## Selection from crystals of space group C2/c by mean nearest-neighbour distance

The task is to find, among 12 crystals of space group C2/c, a crystal with a mean nearest-neighbour distance of 1.500 Å, within 0.020 Å. Candidates are calculated one at a time with PBE in VASP 6.6.1. For every candidate, the mean atomic mass is known in advance, as listed here.

| candidate | mean atomic mass (u) |
|---|---|
| PtP2 | 85.7 |
| Ni4B3 | 38.2 |
| KCoS2 | 40.5 |
| TiNbVN3 | 39.0 |
| CsFeTe2 | 111.0 |
| ScAuO3 | 58.0 |
| Mg3In2N4 | 39.8 |
| CoH2SeO5 | 24.4 |
| BaS2 | 67.2 |
| BaNaCuO2 | 51.2 |
| Cr2F5 | 28.4 |
| Co2Ir | 103.4 |

As a guide, earlier data on crystals of space group C2/c show that the mean nearest-neighbour distance is mostly larger for those whose mean atomic mass is higher.

1. The search starts with BaS2, which gives 2.470 Å.
2. The value lies above the target, so CoH2SeO5, whose mean atomic mass is lower at 24.4 u, is calculated next. It gives 1.496 Å.

This matches the target within the tolerance, so this crystal is the one sought.